Sought here is the biaxial strain in the (11-20) plane at which InAlN2 (P3m1) attains a mean nearest-neighbour distance of 1.960 Å, within 0.002 Å, as calculated with PBE in CP2K 2026.2. Calculations can only be run at -2, -1, 0, +1 and +2 %.

A first run at +1 % results in 1.978 Å. So far the value is too high. Since stretching a crystal usually moves its atoms apart, the next setting lies on the side that corrects this, and 0 % gives 1.970 Å. The last two runs, joined by a straight line, point to about −1.2 %. Taking the nearest setting, −1 %, gives 1.959 Å. This lies within the tolerance, and the search ends here.